For Zr3HfO8 (R-3m), which pressure gives a mean nearest-neighbour distance of 2.1947 Å within 0.0010 Å? Calculations with PBE in Quantum ESPRESSO decide. Runs can be made only at 0, 2.5, 5 and 7.5 GPa.

At 2.5 GPa, the first run gives 2.2017 Å.

It is known that pressure usually brings the atoms closer together. With the value too high, the search moves to 5 GPa, which gives 2.1946 Å.

The result lies within the tolerance around the target 2.1947 Å. The search stops after two runs.